**Selection by volume per atom within a set of crystals of three elements**

Among 13 crystals of three elements, the crystal with a volume per atom of 14.09 Å³, within 0.70 Å³, was searched for by calculating candidates individually with TPSS in VASP. Below, the candidates are listed together with their previously known mean atomic mass.

| candidate | structure | mean atomic mass (u) |
|---|---|---|
| NbV2N3 | P-62m | 39.47 |
| K2PtCl6 | Fm-3m | 54.00 |
| SnPbSe2 | P4/mmm | 120.96 |
| SrHfO3 | cubic perovskite | 62.82 |
| MnGaNi2 | I4/mmm | 60.51 |
| TiMoN | P3m1 | 52.61 |
| GaInN2 | P4/mmm | 53.14 |
| Al4NiPt3 | R3 | 93.98 |
| Mg6SiGe2 | Immm | 35.46 |
| Sc3BN4 | R-3m | 25.21 |
| Ga3BAs4 | P-43m | 64.96 |
| ZnPb3Te4 | P-43m | 149.67 |
| HfVFe2 | Heusler | 85.28 |

Among crystals of three elements, earlier results show that a higher mean atomic mass generally goes with a larger volume per atom. This trend guided the choice of candidates. We began with HfVFe2, for which the volume per atom was calculated to be 13.38 Å³. Since the value was too low, Al4NiPt3 was calculated next, its mean atomic mass of 93.98 u being higher. The result was 14.10 Å³. The target is met by Al4NiPt3, with a value of 14.10 Å³, after two runs.